On the biaxial strain in the (001) plane at which Ti2BrN2Cl (Pmm2) attains a set minimum direct gap

Target: a minimum direct gap of 1.535 eV for Ti2BrN2Cl (Pmm2), within 0.008 eV, reached by adjusting the biaxial strain in the (001) plane. Each run is an HSE06 calculation in VASP 6.6.1. A separate PBE+D3(BJ) relaxation preceded these calculations. The available settings are limited to -1.5, -0.75, 0, +0.75 and +1.5 %.

The search begins at -1.5 %, which gives 1.627 eV. An extreme setting was used first and produced a result above the target. Only one side of the range is left to search. -0.75 % gave 1.581 eV. A straight line through the last two runs reaches the target at about 0.00 %. The nearest available setting, 0 %, gives 1.538 eV. This result lies within the tolerance, so no further runs are needed. Total: three runs.